To find which of 13 films with (001) faces reaches a net spin moment per atom of 1.203 μB (within 0.060 μB), candidates were run one by one with r2SCAN in the unnamed code. All geometries come from an earlier relaxation with PBEsol.

From earlier calculations, the density of states near the Fermi level of each candidate is:

| candidate | crystal structure | film | DOS within 0.2 eV of the Fermi level (states/eV per atom) |
|---|---|---|---|
| AlGaCo(001) | – | 8 Å, Ga at the surface | 0.3 |
| FeGe(001) | P2_13 | 6.9 Å | 0.6 |
| Ni2Pt(001) | – | 12 Å, Ni at the surface | 1.2 |
| BaSrVO4(001) | – | 13 Å, Ba at the surface | 0.3 |
| HfVSe4(001) | P2_1/c | 8.9 Å | 0.4 |
| AlCoRu(001) | – | 8 Å, Ru at the surface | 0.7 |
| CrB(001) | Cmcm | 11.6 Å | 0.6 |
| FeCo(001) | – | 8 Å, Fe at the surface | 0.6 |
| NbVSe4(001) | P2_1/c | 8.6 Å | 0.4 |
| MnSe2(001) | Pa-3 | 11.6 Å | 0.4 |
| CrCoSi2(001) | P2_1 | 4.5 Å | 0.5 |
| CoRh(001) | C2/m | 3.9 Å | 1.0 |
| Fe2MoB4(001) | – | 12 Å, Fe at the surface | 0.4 |

Among films with (001) faces, a higher density of states near the Fermi level has mostly gone with a larger net spin moment per atom in earlier results, and the search uses this as a guide.

CoRh(001) was calculated first and gives 1.567 μB. With the result too high, the search moves to AlCoRu(001), whose density of states near the Fermi level is 0.7 states/eV per atom, a lower value. It yields 1.224 μB. That matches the target of 1.203 μB, and the search ends after two runs.